### Screening crystals that contain gold by density

We have 10 crystals that contain gold and want one whose density is 4.673 g/cm³, give or take 0.600 g/cm³. We calculate the density for one candidate after another with PBE in the unnamed plane-wave code. For each candidate, the mean atomic mass is already known. Here it is:

| candidate | mean atomic mass (u) |
|---|---|
| Cs2Au (F-43m) | 154 |
| AuOs3 (Cu3Au type) | 192 |
| AuIr (NiAs type) | 195 |
| AuOs3 (P4/mmm) | 192 |
| AuSb (zinc blende) | 159 |
| AgAu2 (Immm) | 167 |
| Sr4AuN3 (P4/mmm) | 74 |
| Be3Au (I4/mmm) | 56 |
| AlAu3 (Im-3m) | 154 |
| Sc2AgAu3 (P6/mmm) | 131 |

We lean on a trend from earlier results. In crystals that contain gold, the ones with a higher mean atomic mass mostly show a higher density, and that tells us where to look.

Our first calculation, for AgAu2, gives a density of 15.446 g/cm³. The result is above the target, so we go for a lower mean atomic mass. With Sr4AuN3, at 74 u, we get 4.877 g/cm³. That is the one we want, so we stop the search after two runs.